Consider 15 crystals that contain oxygen. Using PBE+U in VASP, we calculate the band gap on the k-point mesh candidate by candidate until one reaches 2.70 eV within 0.10 eV. Zero stands for any gap under 0.1 eV. Earlier calculations give the formation energy of each candidate, as listed in the table below.

```
candidate	structure	formation energy (eV/atom)
Sr3CrFeO6	R-3c	-2.62
Ba3CoRhO6	C2/c	-2.30
Mn3Pd4O6F6	I-43m	-1.46
La2V3Tl2O10	I4/mmm	-2.68
LiNiPO4	Pnma	-2.38
CrAlCd4O7	P6_3/mmc	-1.83
Ta2FeO6	P4_2/mnm	-2.99
LiMnAsO4	Pnma	-2.08
Mn2Sn4O9F2	C2/m	-2.04
Sr3CrIr2O9	Cmcm	-2.23
MnWO3F2	Cmcm	-2.51
Mn2SnO4	Imma	-2.06
Sr2ScFeO5	Ima2	-3.02
KNbV2O8	R-3	-2.57
Li3MnFe3O8	R-3m	-1.95
```

For crystals that contain oxygen, earlier results indicate that formation energy and band gap on the k-point mesh mostly run against each other. A higher formation energy tends to mean a smaller value of band gap on the k-point mesh, and we let this steer the search. First we calculate Ta2FeO6 and obtain a band gap on the k-point mesh of 2.49 eV. Since the result is too low, we choose Sr2ScFeO5, whose formation energy of -3.02 eV/atom is lower. The calculation gives 2.78 eV. This crystal is therefore the one we were looking for.